Adjusting the volume per atom of GeSnSe2 (R-3m) by varying the biaxial strain in the (0001) plane

The question is at which biaxial strain in the (0001) plane the volume per atom of GeSnSe2 (R-3m) reaches 24.492 Å³, within 0.030 Å³. Calculations with r2SCAN in the unnamed plane-wave code provide the answer. Only the settings -1, -0.5, 0, +0.5 and +1 % can be examined, as the runs are restricted to these values.

At 0 %, the initial run yields 24.641 Å³.

It is known that stretching a crystal usually gives it more volume. As the result so far was too high, the search continued with -1 %, yielding 24.368 Å³.

A straight line through the last two results reaches the target at about -0.55 %. The nearest available setting is -0.5 %, which gives 24.505 Å³.

That result falls within the tolerance, which brought the search to an end.